### Determination of the biaxial strain in the (001) plane at which Ga3In3Se4S2 (Cm) attains a specified mean nearest-neighbour distance

For Ga3In3Se4S2 (Cm), the biaxial strain in the (001) plane is to be found at which the mean nearest-neighbour distance equals 2.4937 Å within 0.0005 Å. Runs are made with SevenNet-0+D3(BJ) in SevenNet 0.13.0. The available settings are restricted to -2.25, -1.5, -0.75 and 0 %.

The initial run is carried out at 0 % and gives 2.5002 Å. So far the value is too high. It is known that stretching a crystal usually moves its atoms apart, and the search is therefore moved to -1.5 %, where 2.4939 Å results. The result agrees with the target, 2.4937 Å, to within the tolerance. The search is therefore stopped.